CrWSe2S2 (P3m1): biaxial strain in the (0001) plane required for a target band gap

For CrWSe2S2 (P3m1), the aim is a band gap of 0.85 eV, within 0.03 eV, by adjusting the biaxial strain in the (0001) plane. Each run is calculated with HSE06 in VASP. Before these calculations, the structures were relaxed with PBE+D3(BJ). Calculations are available only at -3, -2, -1 and 0 %.

At 0 %, the first run yields 0.53 eV. The first run, at the extreme end of the available settings, gives a value below the target, so only the settings on one side remain. The next is -2 %, which gives 0.85 eV. This falls within the tolerance, which concludes the search.